Selecting from crystals of space group C2/c by their band gaps

Which of 11 crystals of space group C2/c has a band gap of 2.74 eV, within 0.20 eV? To find out, the band gap is calculated with rSCAN in VASP for one candidate at a time. Relaxation of the crystal structures had been carried out with r2SCAN before the present calculations.

Already available for all candidates is the mean atomic mass, listed in the following table.

| candidate | mean atomic mass (u) |
|---|---|
| K2CO3 | 23.0 |
| SbO2 | 51.3 |
| Al2SiO5 | 20.3 |
| Li7VAs4 | 33.3 |
| Hf2N2O | 80.2 |
| Li7TaAs4 | 44.1 |
| TiTaNbN3 | 60.6 |
| ZnSi2SnO6 | 33.6 |
| Ta2VC3 | 74.8 |
| Li7NbAs4 | 36.8 |
| Mg2SeS | 39.9 |

Previous results for crystals of space group C2/c indicate that a higher mean atomic mass mostly comes with a smaller band gap. Candidates are chosen with this in mind. For Li7TaAs4, the first candidate, the calculation gives 1.86 eV. Since the value falls short of the target, the search moves to ZnSi2SnO6, whose mean atomic mass of 33.6 u is lower. Its result is 3.58 eV. Drawing a straight line through the last two points, one expects the target at a mean atomic mass of roughly 38.7 u. The nearest remaining crystal is Mg2SeS, with 39.9 u, which yields 2.77 eV. With this result inside the tolerance, the search among the crystals stops here.